Identifying a crystal with a target band gap among crystals of space group C2

We sought, among 10 crystals of space group C2, a crystal with a band gap of 2.1 eV to within 0.2 eV. Candidates were calculated one after another with SCAN using VASP. Structural relaxation had been carried out beforehand using PBEsol. For all candidates, the mean atomic mass is known in advance, as listed below.

| candidate | mean atomic mass (u) |
|---|---|
| ZrHf2TiNb2N6 | 63.83 |
| TiSi2O6 | 22.23 |
| BaSrC4S4N4 | 32.66 |
| Si3Pb3N8 | 58.42 |
| LiAgP2Te6 | 94.24 |
| ZrHfTi2O8 | 41.12 |
| La2AuPt3Si2Sn2 | 135.36 |
| SiSnS4 | 45.84 |
| ZrTiO4 | 33.85 |
| Na3LiV4O12 | 23.58 |

For crystals of space group C2, earlier results indicate that the band gap is mostly smaller where the mean atomic mass is higher. The search made use of this relation.

The calculation for LiAgP2Te6, taken first, gives 0.0 eV. To raise the result, we selected a crystal with a lower mean atomic mass: Si3Pb3N8, at 58.42 u. Its calculation yields 0.0 eV. The value lies below the target. The next candidate, TiSi2O6, has a lower mean atomic mass of 22.23 u and gives 4.8 eV. A straight line through the two most recent results meets the target at a mean atomic mass near 42.59 u. The nearest remaining candidate, ZrHfTi2O8 with 41.12 u, gives 2.9 eV. Fitting a straight line to the last two points, the target corresponds to a mean atomic mass near 49.07 u. SiSnS4, at 45.84 u, is the nearest candidate left and yields 2.0 eV. This agrees with the target of 2.1 eV within the tolerance, so this crystal is the one sought, identified after five runs.